At which biaxial strain in the (001) plane does the density of Cd2TeSe (Cm) come to 5.90 g/cm³, within 0.01 g/cm³? I used PET-OMAD-S calculations in UPET to find out. Only the settings -2, -1, 0, +1 and +2 % are open to calculation here.

The first run, at 0 %, gives 5.76 g/cm³. The current value is too low. From physics, stretching a crystal usually lowers its density. The next setting is therefore -2 %, and there the value is 5.90 g/cm³. That result lies close enough to the target of 5.90 g/cm³, and the search stops after two runs.